The workflow varies the strain along [010] under uniaxial stress for SiGe2SnO8 (Pm). It stops when the calculated minimum direct gap is within 0.02 eV of 2.06 eV. All runs use PBEsol in VASP 6.6.1. Only the settings -4.5, -3, -1.5 and 0 % are available for runs.

A first calculation is made at 0 %. It returns 1.73 eV. An extreme setting was used first. Its result is too low. This leaves the settings on one side only. The workflow selects -3 % from them and obtains 1.96 eV.

A linear estimate from the last two runs puts the target near -4.3 %. The closest setting that can be used is -4.5 %. It gives 2.07 eV. The result matches the target of 2.06 eV within the tolerance. No further runs are needed.